Crystals that contain silicon: selection by band gap

Task: find which of 11 crystals that contain silicon has a band gap of 3.3 eV, within 0.2 eV. The band gap is calculated for one candidate at a time with AM05 in SIESTA. Structures used here come from an earlier relaxation with LDA.

The mean atomic mass is already known for all candidates and is listed as follows.

| candidate | mean atomic mass (u) |
|---|---|
| Co3RuSi8 (Pm-3m) | 42 |
| RuSi2 (fluorite) | 52 |
| NiPdSi2 (Pmn2_1) | 55 |
| Si3GeO8 (C2/m) | 24 |
| NaAlSi (P4/nmm) | 26 |
| MgSiN2 (Pna2_1) | 20 |
| Si3Ge (C2/m) | 39 |
| MgSiAs2 (Pna2_1) | 51 |
| HfSi3O8 (C2/m) | 33 |
| MgSiP2 (Pna2_1) | 29 |
| NiPdPt2Si4 (Pm) | 83 |

In earlier results for crystals that contain silicon, mean atomic masses and band gaps mostly moved in opposite directions: a higher mean atomic mass, a smaller band gap. This trend guides the selection here.

The search begins with MgSiN2, for which the result is 4.4 eV. Too high. Moving to a higher mean atomic mass, HfSi3O8 (33 u) is calculated and yields 3.3 eV. The search ends here with this crystal. Total: two runs.